Among 9 crystals of space group Pm-3m that contain carbon, which reaches a longitudinal speed of sound of 8.50 km/s to within 0.20 km/s? Calculations with VASP at the PBEsol level, one crystal at a time, decide it.

Earlier calculations give the mean nearest-neighbour distance of each candidate:

| candidate | mean nearest-neighbour distance (Å) |
|---|---|
| AlCo3C | 1.9922 |
| Lu3PbC | 2.5546 |
| Zr3VC4 | 2.2786 |
| Hf3NbC4 | 2.2808 |
| Nb3VC4 | 2.1923 |
| HfTi3C4 | 2.1937 |
| La3AlC | 2.7786 |
| Ti4C3N | 2.1353 |
| V4CN3 | 2.0432 |

Among crystals of space group Pm-3m that contain carbon, a larger mean nearest-neighbour distance has mostly gone with a lower longitudinal speed of sound in earlier results. The choice follows this.

First up is Nb3VC4: 9.09 km/s.

Too high. Next is Zr3VC4, with the larger mean nearest-neighbour distance of 2.2786 Å, giving 8.52 km/s.

The target, 8.50 km/s, is met within tolerance, so the search ends with this crystal after two runs.